The aim of this numerical experiment is to find, among 10 crystals that contain selenium, one whose volume per atom is 22.5 Å³ within 0.2 Å³. The volume per atom is calculated with PBE+D3(BJ) in GPAW, one candidate at a time. To guide the search, we use the mean atomic mass, which is known for each candidate and is shown below.

| candidate | structure | mean atomic mass (u) |
|---|---|---|
| LiTi3Se6 | P-3m1 | 62.44 |
| TaSeS | R3m | 97.33 |
| Nb2W2Se5S3 | Pm | 87.04 |
| SiSn3Se8 | P-3m1 | 84.67 |
| Ga5In3Te3Se5 | P3m1 | 91.92 |
| TiVSeS3 | P3m1 | 45.66 |
| TiSnSe4 | P2_1/m | 80.41 |
| Hf2Sn2SeS7 | P3m1 | 74.82 |
| TiMo2Se3S3 | P3m1 | 63.65 |
| TaNbW2Se8 | Pmm2 | 106.11 |

Since earlier results for crystals that contain selenium show a larger volume per atom mostly accompanying a higher mean atomic mass, this relation serves as a guide in the search.

For SiSn3Se8, with which the search opens, the result is 24.3 Å³. The result is above the target, so we continue with TiSnSe4, a candidate with a lower mean atomic mass (80.41 u), and obtain 23.4 Å³. The straight line through the last two results hits the target near 76.15 u in mean atomic mass. Of the crystals left, Hf2Sn2SeS7 is nearest, with 74.82 u. It comes out at 22.5 Å³. Since the value falls inside the tolerance, the search ends here with this crystal as the one sought.